Among 14 crystals of space group P-6m2, we look for a band gap of 1.4 eV, within 0.1 eV. Calculations with G0W0@PBE in VASP 6.6.1 test the candidates one after another. All structures come from an earlier relaxation with rev-vdW-DF2.

For every candidate, the mean atomic mass is known in advance:

```json
[
  {"candidate": "SiSnC2", "mean atomic mass (u)": 42.7},
  {"candidate": "In2PCl", "mean atomic mass (u)": 74.0},
  {"candidate": "GaN", "mean atomic mass (u)": 41.9},
  {"candidate": "GeSiC2", "mean atomic mass (u)": 31.2},
  {"candidate": "BN", "mean atomic mass (u)": 12.4},
  {"candidate": "Al2SeS", "mean atomic mass (u)": 41.2},
  {"candidate": "AlN", "mean atomic mass (u)": 20.5},
  {"candidate": "SnC", "mean atomic mass (u)": 65.4},
  {"candidate": "CrWSe4", "mean atomic mass (u)": 92.0},
  {"candidate": "In2SeS", "mean atomic mass (u)": 85.2},
  {"candidate": "GeSnC2", "mean atomic mass (u)": 53.8},
  {"candidate": "Ga2SeS", "mean atomic mass (u)": 62.6},
  {"candidate": "MoSeS", "mean atomic mass (u)": 69.0},
  {"candidate": "GaP", "mean atomic mass (u)": 50.3}
]
```

For crystals of space group P-6m2, earlier results help. When the mean atomic mass is higher, the band gap is mostly smaller. The choice follows this trend. The search begins with GeSiC2. It gives 2.0 eV. That is too high. So a crystal with a higher mean atomic mass comes next: Al2SeS, whose mean atomic mass is 41.2 u. It gives 2.2 eV. Al2SeS did not follow the trend. Its result lies further from the target. Clearly mean atomic mass is only part of the picture. The search goes on. As the result exceeds the target, we turned to GeSnC2, whose mean atomic mass is higher (53.8 u). The calculated value is 1.4 eV. That is close enough to 1.4 eV. The search ends after three runs.